The task is to find, among 11 crystals that contain scandium, one whose effective hole mass equals 0.537 mₑ within 0.050 mₑ. Each candidate is calculated in turn with VASP at the PBE level.

In the following table, the band gap known from earlier calculations is shown for each candidate.

```
candidate     structure  band gap (eV)
Y2ScInN4             Cm          0.988
KScTi2O6           Amm2          2.503
Sc3BePS4          P-43m          1.315
YSc4GaN6           P2/c          0.530
Sc2GaH9           P-3m1          1.954
YSc3Ga2N6          Pmm2          0.882
Y2Sc2Al3N7         R-3m          0.364
ScAgPBr             R3m          1.474
Sc2AlGaIn2N6       Pmm2          1.434
YSc4GaN6             C2          0.512
ScTaO4           I4_1md          3.173
```

Earlier results for crystals that contain scandium show that a larger band gap mostly goes with a larger effective hole mass. This is used to guide the choice of candidates.

1. The search is begun with YSc4GaN6 (P2/c), for which 0.470 mₑ is obtained.
2. Too low a value calls for a larger band gap, and Y2ScInN4, with 0.988 eV, is calculated next, yielding 0.552 mₑ.

The target, 0.537 mₑ, is met by this crystal, which is therefore the one sought.